To find which of 13 crystals of space group P4/mmm had a minimum direct gap of 1.14 eV (tolerance 0.10 eV), I calculated the minimum direct gap candidate by candidate using VASP with PBEsol+U. I started from the volume per atom values that earlier calculations had produced for the candidates:

```
candidate  volume per atom (Å³)
Ba3CdP2O                  31.28
Ca2TiSnO6                 12.40
LuAl2BiO6                 10.09
Sr2ZrTiO6                 13.06
Ba3ZnP2O                  30.01
BaSrTi2O6                 12.56
LuScAl2O6                  9.53
Ba3MgP2O                  31.29
WMoO6                     13.68
Sr2TiSnO6                 12.83
Ba2TiSnO6                 13.56
TiSnPb2O6                 12.90
ScAlBi2O6                 11.72
```

For crystals of space group P4/mmm, a larger volume per atom had mostly gone with a smaller minimum direct gap in earlier results. I chose candidates with that in mind.

1. My first pick was WMoO6, with a result of 0.35 eV.
2. Too low, so I moved to a smaller volume per atom and tried LuScAl2O6, whose volume per atom is 9.53 Å³. The result was 2.11 eV.
3. Joining the last two results with a straight line gave about 11.82 Å³ for the volume per atom needed. I picked ScAlBi2O6 (11.72 Å³), the nearest one left, and got 1.20 eV.

The result was within the tolerance, so the search among the crystals ended here after three runs.